Here the task was to find, among 11 crystals that contain zirconium, a crystal with a minimum direct gap of 5.90 eV (tolerance 0.10 eV). We worked through them one by one with G0W0@LDA calculations in ABINIT. The geometries came from an earlier relaxation with PBEsol. The mean atomic mass of every candidate was already known and was listed as follows.

| candidate | structure | mean atomic mass (u) |
|---|---|---|
| ZrO2 | fluorite | 41 |
| ZrHfSe4 | P-4m2 | 98 |
| ZrSnO4 | Cmmm | 46 |
| CaZrSeO2 | P4/mmm | 48 |
| ZrO2 | P4_2/nmc | 41 |
| ZrHfO4 | P-4m2 | 56 |
| ZrO2 | P4_2/mnm | 41 |
| BaZrSeO2 | P4/mmm | 68 |
| SrZrO3 | P4mm | 45 |
| SrZrSeO2 | P4/mmm | 58 |
| ZrHfO4 | P4/mmm | 56 |

We relied on a trend from earlier results for crystals that contain zirconium: a higher mean atomic mass mostly came with a smaller minimum direct gap.

1. We picked ZrSnO4 to start with, and it came out at 3.92 eV.
2. That was too low, so the next crystal had a lower mean atomic mass. It was ZrO2 (P4_2/nmc), with 41 u, and it gave 5.87 eV.

So this crystal was the one, and the search ended.